We sought which of 12 crystals of space group F222 has a volume per atom of 15.745 Å³, within 0.100 Å³, calculating the volume per atom one candidate at a time with PBEsol in the unnamed code.

The table below gives the known mean atomic mass for all candidates.

```
candidate   mean atomic mass (u)
TaSiGe                        94
TiVSi4                        35
TaNbGe4                       94
TiNbSi4                       42
HfNbGe4                       94
ZrTiSi2Ge2                    57
GeSn                          96
ZrNbGe4                       79
TiNbGe4                       72
NbWSi4                        65
TiTaSi2Ge2                    72
ZrCrN2Cl                      41
```

In earlier results for crystals of space group F222, crystals with a higher mean atomic mass mostly had a larger volume per atom as well, which guides the selection here.

Calculated first, NbWSi4 has a volume per atom of 13.897 Å³.

The value lies below the target, and the next candidate, ZrNbGe4, has a higher mean atomic mass of 79 u. It yields 16.698 Å³.

With the result above the target, we turned to TiNbGe4, whose mean atomic mass of 72 u is lower, and found 15.692 Å³.

This matches the target of 15.745 Å³ within the tolerance, so this crystal is the one in question.